To see at which biaxial strain in the (001) plane GaP (zinc blende) attains a bulk modulus of 75 GPa, within 1 GPa, we run a sequence of calculations with PBEsol in Quantum ESPRESSO 7.5. We should keep in mind that runs can only be made at the following settings: -2.4, -1.2, 0, +1.2 and +2.4 %.

At -1.2 %, the starting point, the result is 90 GPa.

The value is above the target. With a single point the direction is not yet known, so a second run follows at 0 %. It gives 85 GPa.

A straight line through the last two runs reaches the target at about +2.4 %. The nearest available setting is +2.4 %, and it gives 76 GPa.

This is within the tolerance, and the search is complete after three runs.